### Which of the crystals of space group R3 reaches a target formation energy

Among 10 crystals of space group R3, we look for a formation energy of −0.352 eV/atom within 0.080 eV/atom, computing each candidate with PBEsol in VASP 6.6.1.

For each candidate, the mean nearest-neighbour distance is known from earlier calculations. The table lists these values.

```
candidate   mean nearest-neighbour distance (Å)
AlCuSn2O6                                  1.97
MgCdGePbO6                                 1.99
In8Sb7As                                   2.78
InCuSn2O6                                  2.04
YSc2AlO6                                   2.00
Al4NiCu3                                   2.45
Li2ZrTeO6                                  1.96
Sc2AlGaS6                                  2.41
TiNi2SnO6                                  1.96
Li7SbO6                                    1.92
```

For crystals of space group R3, earlier results link a larger mean nearest-neighbour distance with a higher formation energy in most cases. The next choice relies on this. For YSc2AlO6, the first candidate, we obtain a formation energy of −3.442 eV/atom. Since the result is too low, we go to a larger mean nearest-neighbour distance: In8Sb7As, at 2.78 Å, gives −0.024 eV/atom. Too high. Next comes Al4NiCu3, with a smaller mean nearest-neighbour distance of 2.45 Å. We obtain −0.296 eV/atom. The result lies within the tolerance. We take this crystal as the answer and end the search.